### Biaxial strain in the (001) plane and the minimum optical phonon frequency of InP (zinc blende)

The aim is to find the biaxial strain in the (001) plane at which the minimum optical phonon frequency of InP (zinc blende) reaches 286.52 cm⁻¹, within 0.70 cm⁻¹. This is determined by calculations with PET-OMat-S+D3(BJ) in UPET. Results may be obtained at -2, -1, +1 and +2 %, but not at intermediate or other settings.

A first calculation at −1 % gives a value of 298.77 cm⁻¹. Since the value is too high and its dependence on the setting is not yet known, a further run is made at +2 %. It gives 286.61 cm⁻¹. As this is within the tolerance of the target value, no further runs were made. The search required two runs.